Calculations with SevenNet-l3i5 in SevenNet 0.13.0 are used to find, among 10 crystals of four elements, one whose formation energy is -0.8874 eV/atom within 0.1000 eV/atom. Candidates are taken one at a time. For every candidate, the mean atomic mass is known in advance:

| candidate | structure | mean atomic mass (u) |
|---|---|---|
| Zr3Hf3AlPb | R-3 | 130.4 |
| NaLaZr2O6 | I-42m | 44.0 |
| Mg2Zn3TeSe4 | R3m | 68.8 |
| NbWCN | Fdd2 | 75.7 |
| LaY2AlO6 | P3m1 | 44.0 |
| LuMgAlO4 | I4mm | 41.5 |
| GePb5Se2S4 | C2/m | 116.2 |
| Hf2Nb2Si3Ge | Pm | 87.5 |
| Sr2TaBiO6 | R-3 | 66.1 |
| SrZrAl2O6 | R32 | 32.9 |

Among crystals of four elements, a higher mean atomic mass has mostly gone with a higher formation energy in earlier results, and the choice of candidates is guided by this.

The first calculation, for LuMgAlO4, yields -2.4373 eV/atom. This is too low, so the next candidate has a higher mean atomic mass: NbWCN, with 75.7 u. It gives -0.4638 eV/atom. A straight line through the last two results puts the target at a mean atomic mass of about 68.4 u. Of the candidates left, Mg2Zn3TeSe4 comes closest (68.8 u), and it gives -0.8227 eV/atom. Being within the tolerance, this crystal satisfies the search, and no further candidates are examined.